This search looked for the pressure at which NaInO2 (R-3m) had a lattice parameter a of 3.205 Å, within 0.006 Å. All runs used PBE in Quantum ESPRESSO. Runs could be carried out only at 0, 5, 10 and 20 GPa.

The search began with a run at 0 GPa and a result of 3.280 Å. The value at that point was too high. Since pressure usually shortens the lattice parameters, the next run used 10 GPa, which gave 3.205 Å. The value fell within the tolerance around the target of 3.205 Å, which ended the search.